For Ba2TaGaO6 (P4/mmm), the biaxial strain in the (100) plane required to bring the density to 7.379 g/cm³, within 0.030 g/cm³, was established by a series of PBE+rVV10L calculations with VASP. The search is limited to the values -1.2, 0, +1.2 and +2.4 %, at which calculations can be performed.

At 0 %, a value of 7.583 g/cm³ was obtained.

The value obtained so far was too high. Since stretching a crystal usually lowers its density, the search moved to +1.2 %, which gave 7.458 g/cm³.

A straight line through the last two runs reaches the target at about +2.0 %. The nearest available setting, +2.4 %, gave 7.333 g/cm³.

The search ends without a suitable setting. The target of 7.379 g/cm³ lies between the results for the neighbouring settings +1.2 % and +2.4 %, but neither of them is within the tolerance. The closest result, 7.333 g/cm³, is obtained with +2.4 %. Linear interpolation between the two results places the target at approximately +2.0 %.